Task: find the pressure at which the volume per atom of Al6CuPt (P4/mmm) reached 14.575 Å³, within 0.080 Å³. Calculations were run with PET-OMat-S in UPET 0.3.1. Only the settings 0, 3, 6 and 12 GPa were available for runs.

Run 1 was made at 0 GPa and gave 15.271 Å³.
The value so far was too high. Since pressure lowers the volume per atom, the next run used 3 GPa, on the side this pointed to, and gave 14.820 Å³.
The last two results, joined by a straight line, put the target near 4.6 GPa. The next run was at 6 GPa, the closest available, and gave 14.429 Å³.
The search ended without a match. The target, 14.575 Å³, lay between the results for 3 GPa and 6 GPa, two neighbouring settings, yet both missed it by more than the tolerance. 6 GPa came closest at 14.429 Å³. Linear interpolation put the target at roughly 4.9 GPa.